Which of the crystals of space group P-6m2 had the volume per atom we wanted

The question was which of 10 crystals of space group P-6m2 had a volume per atom of 23.5 Å³, within 0.8 Å³. We calculated the volume per atom one candidate at a time, with optB88-vdW in SIESTA. The mean atomic mass of every candidate was already known and was listed as follows.

<table>
<tr><th>candidate</th><th>mean atomic mass (u)</th></tr>
<tr><td>BeSiN2</td><td>16</td></tr>
<tr><td>La2ZnP2Te</td><td>89</td></tr>
<tr><td>HfTi3AlN3</td><td>49</td></tr>
<tr><td>BeSiAs2</td><td>47</td></tr>
<tr><td>Mg14AlSb</td><td>31</td></tr>
<tr><td>La2BeP2Te</td><td>79</td></tr>
<tr><td>AlBN2</td><td>16</td></tr>
<tr><td>BeSiP2</td><td>25</td></tr>
<tr><td>ScV2N2Cl</td><td>35</td></tr>
<tr><td>LaAlSi</td><td>65</td></tr>
</table>

We relied on a trend from earlier results for crystals of space group P-6m2: a higher mean atomic mass mostly came with a larger volume per atom.

First up was ScV2N2Cl. Its volume per atom was 12.5 Å³. With the result below the target, we chose LaAlSi, which had a higher mean atomic mass at 65 u, and got 23.3 Å³. So this crystal was the one, and the search ended.